Which crystal has a Debye temperature of 567.01 K, within 20.00 K? There are 8 crystals of four elements to choose from. We calculate the Debye temperature for one at a time, with r2SCAN in the unnamed code. We already know the volume per atom of every candidate from earlier calculations. The values are as follows.

| candidate | volume per atom (Å³) |
|---|---|
| TiTaRuW (F-43m) | 15.5 |
| LaScAl2O6 (P-3m1) | 11.8 |
| TiVCN (P3m1) | 9.2 |
| Ba2Hf2S3O3 (Fmmm) | 19.6 |
| K2AlAgCl6 (Fm-3m) | 25.2 |
| Rb2CuAuO2 (C2/m) | 25.5 |
| TiAlRhRu (P4mm) | 13.9 |
| Ti2VC2N (I4mm) | 9.5 |

To choose, we look at earlier results for crystals of four elements. There, a lower Debye temperature mostly goes with a larger volume per atom.

The search begins with TiTaRuW, which gives 320.38 K. The value falls short of the target. Next is Ti2VC2N, with a smaller volume per atom, namely 9.5 Å³. The calculation gives 974.62 K. Fit a straight line to the last two results. The target then lies at a volume per atom of roughly 13.2 Å³. So we take TiAlRhRu, whose volume per atom is 13.9 Å³. It gives 507.46 K. A straight line through the last two results puts the target at a volume per atom of about 13.3 Å³. Of the crystals left, LaScAl2O6 comes nearest, with 11.8 Å³. It gives 574.52 K. This is the crystal sought. We found it after four runs.